Which of 12 crystals that contain tungsten has a volume per atom of 10.276 Å³, within 0.200 Å³? To answer this, candidates are calculated one after another with PBEsol in VASP 6.6.1.

The candidates and their known mean atomic masses are listed in the table.

```
candidate  structure  mean atomic mass (u)
Co2W2BP       Pmn2_1                 87.89
ScCuW2O8          P2                 50.35
VWO4            Cmmm                 49.80
TiWPS          P-6m2                 73.69
Hf2TiWO8          Pm                 59.72
Rb3W           Fm-3m                110.06
Li2WPbO6        P4/m                 50.09
TaW             Cmme                182.39
NbWCN          P-6m2                 75.69
Ta3WC4          R-3m                 96.84
HfWC            P3m1                124.78
VWGe4         P4/mmm                 87.55
```

Earlier results for crystals that contain tungsten show that those with a higher mean atomic mass mostly have a larger volume per atom. This was used to guide the choice of the next candidate.

1. The first candidate is Co2W2BP, and its volume per atom comes out as 10.965 Å³.
2. The result is above the target, so we choose a crystal with a lower mean atomic mass, namely VWGe4 (87.55 u). It gives 14.594 Å³.
3. The result of VWGe4 goes against the rule of thumb and lies further from the target, so the mean atomic mass does not explain everything. The search continues. Since the value is too high, the next candidate is TiWPS, with a lower mean atomic mass of 73.69 u. Its result is 15.288 Å³.
4. Against the rule of thumb, TiWPS gives a result further from the target. The mean atomic mass alone therefore does not decide the outcome, and the search goes on. Since the value is too high, the next candidate is ScCuW2O8, with a lower mean atomic mass of 50.35 u. Its result is 11.298 Å³.
5. Because this is too high, we move to a lower mean atomic mass and calculate VWO4, whose mean atomic mass is 49.80 u. This gives 10.398 Å³.

The search stopped here, since this crystal gives the required value within the tolerance.